Adjustment of strain along [001] under uniaxial stress to reach a specified volume per atom for MgS (rock salt)

The strain along [001] under uniaxial stress required for the volume per atom of MgS (rock salt) to reach 17.566 Å³, within a tolerance of 0.020 Å³, is located by a series of PBEsol runs in GPAW 26.7.0. Calculations were restricted to 0, +1, +2 and +3 %.

The search is started at 0 %, where 17.372 Å³ is obtained.
The current value was too low. Given that stretching a crystal usually gives it more volume, a run at +1 % was carried out, and 17.474 Å³ was found.
The target is estimated at roughly +1.9 % by a straight line through the last two points. The calculation is performed at the nearest available setting, +2 %, giving 17.578 Å³.
This result is within the tolerance, so the search was concluded.